# Pressure as a control parameter for the density of AuPdSn8 (C222)

At which pressure does the density of AuPdSn8 (C222) come to 9.3 g/cm³, within 0.1 g/cm³? This is determined from PET-MAD-S 1.6 calculations carried out in UPET. Only the settings 0, 2, 4 and 8 GPa are accessible to the calculations.

A first calculation at 0 GPa gives 8.4 g/cm³.
The current value is too low. It is known that pressure raises the density. The search therefore moves to 2 GPa, which yields 8.7 g/cm³.
The last step went in the right direction but not far enough. The next run, at 4 GPa, further along, gives 8.9 g/cm³.
A straight line through the last two runs reaches the target at about 8.0 GPa. The nearest available setting, 8 GPa, gives 9.3 g/cm³.
Since this is within the tolerance, the search terminates here, having required four runs.